## Crystals that contain zirconium screened by volume per atom

The aim is to find, among 11 crystals that contain zirconium, one with a volume per atom of 11.14 Å³, within 0.40 Å³. Candidates are calculated one after another with PBEsol in VASP. The mean atomic mass is already known for every candidate:

| candidate | mean atomic mass (u) |
|---|---|
| ZrHf3O8 (Amm2) | 63 |
| Zr4Si7Ge (C2) | 53 |
| MgZr3 (Cu3Au type) | 74 |
| Zr2HfTi3Al2Ni (Amm2) | 69 |
| ZrHfSO (P3m1) | 79 |
| Zr2Al (I4/mcm) | 70 |
| Zr5SiN8 (F-43m) | 43 |
| Zr2CN (P4/mmm) | 52 |
| ZrHfV2Si2Ge2 (Pmm2) | 72 |
| ScZrNi4Si4 (Cmmm) | 48 |
| Zr2CoNiO6 (R3) | 40 |

Among crystals that contain zirconium, a higher mean atomic mass mostly goes with a larger volume per atom, according to earlier results. The search uses this as a guide.

The first calculation, for Zr2CN, gives 12.28 Å³.

That is too high, so the next candidate has a lower mean atomic mass: ScZrNi4Si4, with 48 u. It gives 13.47 Å³.

This is against the rule of thumb: ScZrNi4Si4 lies further from the target. Other factors besides the mean atomic mass matter. The search continues. Since the value is too high, Zr2CoNiO6 is chosen next for its lower mean atomic mass, 40 u. It gives 11.21 Å³.

The result meets the target value 11.14 Å³. This crystal is the one sought, found after three runs.